## Finding the pressure that gives GaInSb2 (P3m1) a wanted lattice parameter a

Using r2SCAN+D3(BJ) in GPAW, we look for the pressure at which the lattice parameter a of GaInSb2 (P3m1) comes to 4.29 Å, with a tolerance of 0.01 Å. The calculations are possible at 0, 1.5, 3, 4.5 and 6 GPa and at no other setting.

The first run, at 0 GPa, gives 4.44 Å. The current value is too high, and pressure usually shortens the lattice parameters. The next setting is therefore 1.5 GPa. It returns 4.39 Å. A straight line through the last two runs reaches the target at about 4.5 GPa. The nearest available setting is 4.5 GPa, which gives 4.32 Å. From a linear estimate based on the last two runs, we expect the target near 5.8 GPa. We run at 6 GPa, the closest available setting, and obtain 4.29 Å. This meets the target of 4.29 Å within the tolerance, and the search finishes after four runs.

Here are all the runs described above, listed from first to last:

| pressure (GPa) | a (Å) |
|---|---|
| 0 | 4.44 |
| 1.5 | 4.39 |
| 4.5 | 4.32 |
| 6 | 4.29 |